## Finding the biaxial strain in its plane that gives AlCuI4 (single layer) a target ionisation energy

The question here is at which biaxial strain in its plane the ionisation energy of AlCuI4 (single layer) reaches 4.754 eV, within 0.004 eV, and we answer it with PBE+D3(BJ) calculations in CP2K. Runs are only possible at the following settings: -0.5, 0, +0.5 and +1 %.

Starting from +1 %, the result is 4.783 eV. Since the extreme setting we began with gave a value that was too high, the search could only proceed in one direction. Running 0 % next gave 4.725 eV.

A linear estimate based on the last two runs suggests about +0.50 %, so the next run is at +0.5 %, which comes out at 4.753 eV. With that, the result sits within the tolerance of the target, and the search closes after three runs.